The aim is to identify, among 12 crystals of space group P4/mmm that contain nickel, one with a Fermi velocity of 4.195 ×10⁵ m/s (within 0.050 ×10⁵ m/s), calculating candidates one after another with PBEsol in Quantum ESPRESSO. Structural relaxation had been carried out separately with PBE, prior to the calculations reported here.

Below, the candidates are listed together with their mean atomic mass, which is known beforehand.

| candidate | mean atomic mass (u) |
|---|---|
| Al2NiRh | 53.89 |
| AlFeNi2 | 50.05 |
| MnNi | 56.82 |
| NiRu | 79.88 |
| NiRuGe2 | 76.26 |
| CoNiSi2 | 43.45 |
| Al2NiRu | 53.43 |
| Co2NiIr | 92.19 |
| Co2NiPt | 92.91 |
| Al2CoNi | 42.90 |
| NiPt | 126.89 |
| MnAl2Ni | 41.90 |

Since, for crystals of space group P4/mmm that contain nickel, a higher mean atomic mass has mostly been found together with a lower Fermi velocity, this trend served as a guide for the choice. For Co2NiIr, the first candidate, the result is 2.586 ×10⁵ m/s. Since the value is below the target, the next choice is MnAl2Ni, whose mean atomic mass is lower at 41.90 u. The result is 4.198 ×10⁵ m/s. This crystal is therefore the one sought, and the search ends here.